Control of the mean nearest-neighbour distance of KIn9CoNi (P-6m2) by biaxial strain in the (10-10) plane

We searched for the biaxial strain in the (10-10) plane at which the mean nearest-neighbour distance of KIn9CoNi (P-6m2) equals 2.787 Å to within 0.002 Å. All runs used PET-MAD-S 1.6 as implemented in UPET. No setting other than -2.4, -1.2, 0, +1.2 and +2.4 % is accessible to the calculations.

The first run, at +2.4 %, gave 2.804 Å. So far the result is too high. It is known that stretching a crystal usually moves its atoms apart. The search therefore moves to +1.2 %. There the value is 2.796 Å.

From the last two runs, a linear estimate puts the target at about -0.1 %. The run at the nearest setting, 0 %, yielded 2.788 Å. This meets the tolerance. In total, the search required three runs.